Which of 11 crystals that contain tin has a formation energy of -1.9674 eV/atom, within 0.1000 eV/atom? We calculate the formation energy with PBEsol in VASP, one candidate at a time.

Here is the mean nearest-neighbour distance for each candidate, taken from earlier calculations.

```
candidate          mean nearest-neighbour distance (Å)
Li2Tl2SnS4 (Ibam)                                2.590
Cd2Sn2BiSb3 (C2)                                 2.811
MgAg2SnTe4 (Ama2)                                2.745
CdSnO3 (Pca2_1)                                  2.102
Sr2TiSnO6 (Fm-3m)                                2.126
ZrSnPb2O6 (P4mm)                                 2.138
SiGe4Sn3 (P-43m)                                 2.517
MgAg2SnS4 (I-4)                                  2.446
ZnSnAs2 (Ama2)                                   2.484
Sn5Pb3 (C222)                                    3.059
Hf2GeSnO8 (Pmmn)                                 1.974
```

Among crystals that contain tin, earlier results link mean nearest-neighbour distance and formation energy: those with a larger mean nearest-neighbour distance mostly have a higher formation energy. This helps us pick.

First candidate: Cd2Sn2BiSb3. Result: 0.0320 eV/atom.

This is too high. So the next crystal should have a smaller mean nearest-neighbour distance. We take ZrSnPb2O6, with mean nearest-neighbour distance 2.138 Å. It gives -2.0334 eV/atom.

The result is within the tolerance of the target. We have found the crystal.